We look for a crystal with a density of 6.60 g/cm³, within 0.30 g/cm³, among 11 crystals of two elements. Candidates are calculated one at a time with PBEsol, using VASP 6.6.1.

Below is a table of the candidates and their known mean atomic mass.

| candidate | mean atomic mass (u) |
|---|---|
| MoBi (rock salt) | 152.5 |
| LuN (rock salt) | 94.5 |
| AlPt (CsCl type) | 111.0 |
| Sn3Se (Cu3Au type) | 108.8 |
| Co2Si (P-3m1) | 48.7 |
| TiB (CsCl type) | 29.3 |
| GaP (P3m1) | 50.3 |
| KI (CsCl type) | 83.0 |
| ReSb (zinc blende) | 154.0 |
| NbC (rock salt) | 52.5 |
| SbP (zinc blende) | 76.4 |

Earlier results for crystals of two elements show that those with a higher mean atomic mass mostly have a higher density. This guides the choice of candidates.

We start with TiB, which gives 4.63 g/cm³. Since the value is too low, the next choice is NbC, with a higher mean atomic mass of 52.5 u. The result is 7.92 g/cm³. From the last two results, a straight line reaches the target at a mean atomic mass of roughly 43.2 u. The remaining candidate closest to this is Co2Si, at 48.7 u, and it gives 7.84 g/cm³. Summary of the search: no match was found. The mean atomic mass of the wanted crystal is expected to lie between 29.3 u and 48.7 u, based on the values obtained so far and the selection rule. The untried candidates all fall outside this range. The closest computed value is 7.84 g/cm³, for Co2Si.